Goal: the pressure at which the mean nearest-neighbour distance of GaInN2 (R-3m) reaches 2.197 Å, within 0.003 Å. Calculations use MACE-MPA-0 in MACE. The available settings are 0, 4, 8 and 16 GPa. No others can be run.

Run 1, at 8 GPa: 2.181 Å. The value so far is too low. It is known that pressure usually brings the atoms closer together. So the next setting is 0 GPa. It gives 2.211 Å. The last two points on a straight line give about 3.7 GPa for the target. The run goes to 4 GPa, the nearest option, and gives 2.195 Å. This is within the tolerance. The search ends here.